Target: a band gap of 0.600 eV for B3P2N (Imm2), within 0.009 eV. The setting varied is biaxial strain in the (100) plane, and each run is carried out with LDA in SIESTA 5.4.2. Before these calculations, all structures had been relaxed with PBEsol. The permitted settings are fixed at 0, +1, +2 and +3 %, and no other values can be requested.

We start at +3 %, which gives 0.519 eV. With the first run at the limit of the range giving too low a value, the remaining settings all lie on one side of it. Of these, +1 % is taken next. The result is 0.660 eV. The last two runs, joined by a straight line, point to about +1.9 %. Running at the nearest available setting, +2 %, gives 0.595 eV. That is within the tolerance of the target value, and no further runs are needed.